Using PET-MAD-S 1.6 in UPET, the pressure is varied until the lattice parameter c of Ba3ZnP2S (P4/mmm) lies within 0.009 Å of 10.867 Å. Only the settings 0, 0.5, 1 and 1.5 GPa were available for the runs.

The first run, at 0 GPa, gives 10.885 Å.

The value so far is too high. Since pressure usually shortens the lattice parameters, the next setting is 0.5 GPa, which gives 10.839 Å.

Since the target of 10.867 Å falls between the results for 0 GPa and 0.5 GPa, and no setting lies between these two, no run can meet the tolerance. Setting 0 GPa gives the closest value, 10.885 Å. Interpolating linearly, the target would be reached at about 0.20 GPa.